We want the volume per atom of SnGeSiC (P3m1) to come to 18.90 Å³, within 0.01 Å³, by changing the strain along [11-20] under uniaxial stress. Calculations with PET-OMat-S in UPET 0.3.1 show when it does. The choice is limited to -2.4, -1.6, -0.8 and 0 %, the only settings at which runs can be made.

We start at −1.6 % and get 18.82 Å³. Because stretching a crystal usually gives it more volume, a value that is too low points to −0.8 %. That run gives 18.91 Å³. That is close enough to the target of 18.90 Å³, and we are done after two runs.